### Target band gap of Al2O3 (C2/m): scan over biaxial strain in the (001) plane

The question was at which biaxial strain in the (001) plane the band gap of Al2O3 (C2/m) would come to 4.60 eV, with a tolerance of 0.02 eV. Calculations with PBEsol in GPAW 26.7.0 were used to answer it. Runs were limited to -1.6, -0.8, 0, +0.8 and +1.6 %, and the answer was sought among these settings only.

We started at 0 %, which gave 4.45 eV.

This came out too low, but one run alone did not show the direction, so a second run followed at +1.6 %, giving 4.26 eV.

The last two runs, joined by a straight line, pointed to about -1.26 %. The next run was therefore made at -1.6 %, the nearest available setting, and gave 4.61 eV.

That met the target: at -1.6 %, the result was 4.61 eV, after three runs in total.